### Finding the biaxial strain in the (0001) plane that gives BaSb2O6 (P-31m) a target volume per atom

At which biaxial strain in the (0001) plane does the volume per atom of BaSb2O6 (P-31m) reach 16.51 Å³, within 0.02 Å³? We answer this with SevenNet-0 calculations in SevenNet 0.13.0. Our choice is restricted to -0.8, 0, +0.8 and +1.6 %, because these are the only settings at which a run can be done.

We begin with 0 %, which gives 16.37 Å³. The current value is too low, and since stretching a crystal usually gives it more volume, we choose +1.6 % for the next run. It yields 16.63 Å³. Drawing a straight line through the last two points, we expect the target at about +0.86 %. At +0.8 %, the nearest setting we can use, the result is 16.50 Å³. This matches the target of 16.51 Å³ within the tolerance, so the search stops after three runs.